A search among films that contain zinc for a given ionisation energy

The goal is an ionisation energy of 5.169 eV, within 0.040 eV. We test 11 films that contain zinc one by one, using r2SCAN in VASP 6.6.1.

The table lists the band gap of each candidate, taken from earlier calculations.

```
candidate,crystal structure,film,band gap (eV)
ZnHg4Te5(11-20),R3m,6.8 Å,1.15
ZnHgSe2(11-20),P3m1,8.3 Å,1.56
ZnSe(10-10),wurtzite,10.4 Å,2.23
ZnCdO2(110),P4/mmm,9.0 Å,0.26
ZnCdSe2(11-20),R3m,6.2 Å,2.08
ZnCdSeS(11-20),R3m,6.0 Å,2.24
Zn3Hg2SeS4(11-20),R3m,5.9 Å,2.07
ZnHg2TeS2(100),Imm2,8.6 Å,1.49
ZnCd2TeSe2(11-20),P3m1,4.4 Å,2.39
MgZn4S5(11-20),R3m,7.8 Å,3.26
ZnCdHgTe3(010),Imm2,6.7 Å,1.50
```

In earlier results for films that contain zinc, a higher ionisation energy mostly comes with a larger band gap. Candidates are chosen with this in mind.

The first candidate is ZnHg2TeS2(100). Its ionisation energy comes out at 5.750 eV.

This is too high, so a crystal with a smaller band gap is next: ZnCdO2(110), with 0.26 eV. It gives 4.661 eV.

A linear estimate from the last two results points to a band gap near 0.83 eV. The closest remaining candidate is ZnHg4Te5(11-20) (1.15 eV). Its result is 5.172 eV.

The tolerance is met. The search is complete after three runs.